Goal: the share of Ta replaced by Nb at which the mean nearest-neighbour distance of TaGaO4 (P2/c) reaches 1.928 Å, within 0.001 Å. Calculations with r2SCAN in VASP answer this. Calculations can be run at 0, 25, 50, 75 and 100 % and at no other settings.

The first result, at 50 %, is 1.925 Å. The value is too low. With one run the direction is unknown, so we try 0 %, which gives 1.931 Å.

A straight line through the last two results meets the target at about 25 %, so we run at the nearest available setting, 25 %, and get 1.928 Å. This is close enough to the target, and the search ends after three runs.